# Finding a crystal with a specified minimum direct gap among crystals that contain zirconium

The goal is a crystal with a minimum direct gap of 2.648 eV, within 0.100 eV. The candidates are 11 crystals that contain zirconium. We compute them one after another with LDA in CP2K 2026.2.

Each candidate is listed with its known mean atomic mass.

| candidate | structure | mean atomic mass (u) |
|---|---|---|
| ZrTiSn2O6 | Fm-3m | 47.3 |
| ZrTi2GeO8 | P2 | 32.3 |
| Zr2TiO6 | P-3m1 | 36.3 |
| ZrI4 | P2/c | 119.8 |
| ZrSe2 | P4_2/nmc | 83.1 |
| MgZrB2O6 | R-3 | 23.3 |
| ZrO2 | P4_2/mnm | 41.1 |
| ZrO2 | Pnma | 41.1 |
| ZrNCl | Pmmn | 46.9 |
| Zr2SiGeO8 | I-4 | 34.3 |
| Zr3TiSe2O6 | Pm | 48.0 |

In earlier results for crystals that contain zirconium, a higher mean atomic mass usually accompanies a smaller minimum direct gap. Candidates are chosen with this in mind.

1. The first candidate is ZrI4. Its minimum direct gap comes out as 1.676 eV.
2. This falls short of the target. The next candidate has a lower mean atomic mass. We choose ZrSe2, with 83.1 u, which yields 0.349 eV.
3. Contrary to the trend, ZrSe2 takes us further from the target. This shows that the mean atomic mass does not decide everything. We continue. Since the value is below the target, we try Zr2TiO6, with a lower mean atomic mass of 36.3 u. This gives 2.082 eV.
4. The result undershoots. A lower mean atomic mass should help, so we take MgZrB2O6 (23.3 u). It returns 4.396 eV.
5. A straight line through the last two results puts the target at a mean atomic mass of about 33.1 u. Among the remaining candidates, ZrTi2GeO8 comes nearest, at 32.3 u. It gives 2.671 eV.

The search is complete after five runs, as this crystal meets the target within the tolerance.